Search among crystals that contain gallium for a target effective electron mass

Calculations with LAK in VASP were made, one candidate at a time, to find which of 11 crystals that contain gallium had an effective electron mass of 0.367 mₑ within 0.020 mₑ.

The table below lists the minimum direct gap of each candidate, taken from earlier calculations.

| candidate | structure | minimum direct gap (eV) |
|---|---|---|
| YScGaN3 | Imm2 | 2.228 |
| GaAlP2 | P-4m2 | 2.448 |
| YAl2GaN4 | Cm | 3.405 |
| Y2GaInO6 | R3 | 3.690 |
| GaBPN | P3m1 | 1.026 |
| Ga3As2P | I-4m2 | 1.470 |
| YScGaN3 | P3m1 | 2.396 |
| Sc2Ga2InN5 | R-3m | 2.787 |
| Ga2In3P5 | I-4m2 | 1.610 |
| Ga5As4P | I-4m2 | 1.269 |
| GaCuS2 | P3m1 | 1.076 |

The candidates were ordered using earlier results for crystals that contain gallium: in those, a larger minimum direct gap mostly meant a larger effective electron mass.

The search began with YAl2GaN4, which gave 0.266 mₑ. The result was too low. Next came Y2GaInO6, with a larger minimum direct gap of 3.690 eV, which gave 0.369 mₑ. This crystal met the target within the tolerance, so the search ended here.